The goal is to find the pressure at which the elastic constant C12 of MgGeO3 (R-3) comes to 138.09 GPa, give or take 2.00 GPa. The tool for this is PBEsol, run in VASP. The calculations could be run only at 0, 4, 8 and 12 GPa.

We start at 8 GPa. The result is 168.24 GPa.

That is too high. A single run does not show which way to go, so a second run follows at 0 GPa. It gives 138.09 GPa.

This meets the target closely enough, and the search ends.